## Which of the crystals of two elements has the wanted minimum direct gap

I searched 12 crystals of two elements for a minimum direct gap of 0.717 eV, allowing 0.100 eV either way, calculating one candidate at a time with revPBE in GPAW. I took the crystal structures as relaxed with r2SCAN and did not relax them again. The table below gives the known mean atomic mass of every candidate.

```
candidate    structure  mean atomic mass (u)
B2Te5             I4/m                 94.23
Bi2O3             R-3c                 93.19
Cr2O3             R-3c                 30.40
NaS           P6_3/mmc                 27.52
NaS              P-62m                 27.52
Sn3N4           P6_3/m                 58.88
Si3Ge             Fmm2                 39.22
MgO        zinc blende                 20.15
Ga3Ru         P4_2/mnm                 77.56
SiC               P3m1                 20.05
Tl3Ru         P4_2/mnm                178.55
In3Ru         P4_2/mnm                111.38
```

In my earlier results for crystals of two elements, those with a higher mean atomic mass mostly have a smaller minimum direct gap. I used this to guide the choice, but only within crystals of two elements.

For the first candidate, SiC, I obtained 3.120 eV. To bring the value down, I turned to a crystal with a higher mean atomic mass. That was In3Ru, at 111.38 u, which gave 0.637 eV. That matches the target of 0.717 eV within the tolerance, which makes this crystal the one sought. The search took two runs.